The question is which of 10 crystals of space group Cm has a density of 7.06 g/cm³, within 0.10 g/cm³. The density is calculated for one candidate at a time with PBE+D3(BJ) in GPAW 26.7.0.

The following table gives the mean atomic mass of each candidate, which is already known.

| candidate | mean atomic mass (u) |
|---|---|
| GaIn3TeSe3 | 97.3 |
| ZrMo2S6 | 52.8 |
| BiSbSe3 | 113.5 |
| WMo3Se7S | 88.0 |
| MoTeSe | 100.8 |
| In6TeSe2S3 | 89.2 |
| TiSn2Se2S4 | 63.5 |
| GaIn3Te2Se2 | 103.4 |
| HfNbSn2Te8 | 127.5 |
| Cd4SeS3 | 78.1 |

The choice draws on earlier results for crystals of space group Cm: those with a higher mean atomic mass mostly show a higher density.

First in line is GaIn3TeSe3, whose density is 5.50 g/cm³. This is too low, so a crystal with a higher mean atomic mass is next: HfNbSn2Te8, with 127.5 u. It gives 7.23 g/cm³. With the result too high, BiSbSe3 is chosen for its lower mean atomic mass of 113.5 u. It yields 7.06 g/cm³. That value lies close enough to 7.06 g/cm³, and this crystal ends the search after three runs.